### Search among crystals that contain lead for a given formation energy

The question is which of 17 crystals that contain lead has a formation energy of -1.7859 eV/atom, within 0.1000 eV/atom. The formation energy is calculated with SCAN in VASP, one candidate after the other.

For all candidates, the mean atomic mass is known in advance:

<table>
<tr><th>candidate</th><th>structure</th><th>mean atomic mass (u)</th></tr>
<tr><td>Ge9Pb</td><td>R3m</td><td>86</td></tr>
<tr><td>Sn4PbS5</td><td>I4/mmm</td><td>84</td></tr>
<tr><td>CsPbF3</td><td>cubic perovskite</td><td>79</td></tr>
<tr><td>ZrPb3</td><td>I4/mmm</td><td>178</td></tr>
<tr><td>PbTe</td><td>NiAs type</td><td>167</td></tr>
<tr><td>Ca3PbSe4</td><td>Pmmm</td><td>80</td></tr>
<tr><td>SrHf2PbO6</td><td>Fm-3m</td><td>75</td></tr>
<tr><td>Sr3PbO4</td><td>Pm-3m</td><td>67</td></tr>
<tr><td>TiAl2PbO6</td><td>P4/mmm</td><td>41</td></tr>
<tr><td>CaZr2PbO6</td><td>P4/mmm</td><td>53</td></tr>
<tr><td>NbPbAsO6</td><td>P312</td><td>52</td></tr>
<tr><td>SrNb2PbO6</td><td>P4/mmm</td><td>58</td></tr>
<tr><td>Pb2SeS</td><td>P4/mmm</td><td>131</td></tr>
<tr><td>SiPbO4</td><td>Cmmm</td><td>50</td></tr>
<tr><td>GePb4C3</td><td>Amm2</td><td>117</td></tr>
<tr><td>SiSn2Pb5</td><td>R3m</td><td>163</td></tr>
<tr><td>Ba2TiPbO6</td><td>Fm-3m</td><td>63</td></tr>
</table>

The choice follows a trend seen in earlier results for crystals that contain lead. When the mean atomic mass is higher, the formation energy is mostly higher too.

The search begins with CaZr2PbO6, which gives -3.0962 eV/atom. This falls short. The next candidate, Ge9Pb, has a higher mean atomic mass of 86 u. Its result is 0.0813 eV/atom. A straight line through the last two results points to a mean atomic mass of about 67 u. So Sr3PbO4, with 67 u, is next. This gives -2.5684 eV/atom. By a straight line through the last two points, the target lies at a mean atomic mass near 73 u. We pick SrHf2PbO6, with 75 u. It gives -3.2773 eV/atom. Against the rule of thumb, SrHf2PbO6 moved away from the target. Other factors than mean atomic mass matter too. We go on. Since the result is below the target, the next candidate was Ca3PbSe4, with a higher mean atomic mass of 80 u. This gave -1.8454 eV/atom. The search is complete. This is the crystal it was looking for.